Goal: a transverse speed of sound of 3.42 km/s, within 0.08 km/s, among 10 crystals that contain lithium. Candidates are calculated singly with PET-OMat-S in UPET. Previous calculations supply the mean nearest-neighbour distance for all candidates. They are collected in the following table.

| candidate | mean nearest-neighbour distance (Å) |
|---|---|
| NaLiIn2Se4 (C222_1) | 2.63 |
| NaLiMgMn3O8 (R3m) | 1.95 |
| Li6Sb2Se5S (P1) | 2.55 |
| LiAg2 (CdI2 type) | 2.77 |
| BaLiTiH6 (F-43m) | 2.02 |
| Li6CoBi2 (P-62m) | 2.80 |
| NaLiHfWO6 (R3) | 2.02 |
| Li3CoNi5Ge3 (Imm2) | 2.43 |
| Li2NiCuO4 (I-4m2) | 1.96 |
| Li4AgCl5 (Immm) | 2.56 |

Among crystals that contain lithium, a larger mean nearest-neighbour distance mostly goes with a lower transverse speed of sound, as earlier results show. The search uses this to pick candidates.

First comes LiAg2, whose transverse speed of sound is 1.60 km/s. The result is too low. With a smaller mean nearest-neighbour distance of 2.02 Å, NaLiHfWO6 is next and gives 3.38 km/s. That meets the tolerance. The search ends here after two runs.